# GeO2 (rutile): the biaxial strain in the (001) plane needed for a target density

Target: a density of 5.987 g/cm³, within 0.008 g/cm³, for GeO2 (rutile). Setting varied: biaxial strain in the (001) plane. Method: PBE+D3(BJ)-ATM in the unnamed code. The accessible settings are limited to -1, -0.5, 0, +0.5 and +1 %.

At 0 %, the first run yields 6.030 g/cm³.

So far the result is too high. Because stretching a crystal usually lowers its density, the search moves to +1 %. The result there is 5.946 g/cm³.

By a linear estimate the target lies at about +0.51 %. The run at +0.5 %, the nearest setting, gives 5.988 g/cm³.

This is within the tolerance, so the search ends.